## Which of the crystals of space group P-3m1 has the wanted effective electron mass

Goal: an effective electron mass of 0.60 mₑ, within 0.02 mₑ. Candidates: 11 crystals of space group P-3m1. Method: r2SCAN in VASP 6.6.1, one candidate per run. Relaxation of the structures was done earlier, with PBE. Each candidate has a known minimum direct gap from earlier calculations. See the table.

```
candidate	minimum direct gap (eV)
Zr2HfO6	4.2
K5LiF6	6.6
Lu2Ge2O5	1.3
LaYGa2O6	3.2
MoTe2O9	1.0
AlGaCu2O4	2.4
SnSiO4	2.2
LuYO3	4.9
Ag3I2Br	1.5
LuYAl2O6	4.6
Na5LiF6	7.1
```

Earlier results for crystals of space group P-3m1 show that a larger minimum direct gap mostly goes with a larger effective electron mass. We use this to choose.

LuYAl2O6 is calculated first. Its effective electron mass is 0.40 mₑ.

This is too low, so we need a larger minimum direct gap. K5LiF6 has 6.6 eV. Its result is 0.57 mₑ.

From the last two results, a straight line points to a minimum direct gap near 7.0 eV. Na5LiF6 is nearest among the rest, at 7.1 eV. It gives 0.64 mₑ.

Result: no crystal found. The runs so far and the search rule place the minimum direct gap between 6.6 eV and 7.1 eV. No untried candidate lies in that range. The closest value came from K5LiF6, with 0.57 mₑ.